Task: among 14 crystals of two elements, find one with a bulk modulus of 71 GPa, within 9 GPa. I compute one candidate at a time, using PBEsol in VASP 6.6.1. The volume per atom of every candidate is already known from earlier calculations. I list them here.

```
candidate,volume per atom (Å³)
BaSi2 (P-3m1),24.6
SrAg5 (P6/mmm),20.8
AlF3 (R-3c),11.0
AgRu3 (I4/mmm),14.0
AgPd3 (Cmmm),15.0
MoN (wurtzite),11.6
TaCo3 (Cu3Au type),11.5
GeSn (Pmma),28.6
NiSe2 (Pa-3),16.5
MnF2 (P4_2/mnm),12.9
SiGe3 (P-4m2),22.0
TaPt (P4/nmm),16.4
CsCl (zinc blende),56.2
Si3C5 (P-43m),9.1
```

I rely on a trend seen in earlier results for crystals of two elements: a larger volume per atom usually means a lower bulk modulus.

I start with NiSe2. Its bulk modulus comes out at 111 GPa. That is above the target. Next is SrAg5, with a larger volume per atom of 20.8 Å³. Result: 77 GPa. This crystal fits, which ends the search.